Target minimum direct gap of W4SeS7 (Cm): scan in biaxial strain in the (100) plane

This section finds the biaxial strain in the (100) plane giving W4SeS7 (Cm) a minimum direct gap of 1.61 eV, within 0.01 eV, using r2SCAN+rVV10 calculations in VASP 6.6.1. Input structures: relaxed with r2SCAN+D3(BJ). Runs exist for -3, -2, -1 and 0 % only. Other settings are not covered.

A first calculation at −2 % gives 1.55 eV. The value is below the target, and the direction of change is not yet known. A second run at −3 % gives 1.49 eV. The last two runs, joined by a straight line, give an estimate of −1.0 %. At −1 %, the nearest setting available, the result is 1.61 eV. The result matches 1.61 eV within the tolerance. The search ends after three runs.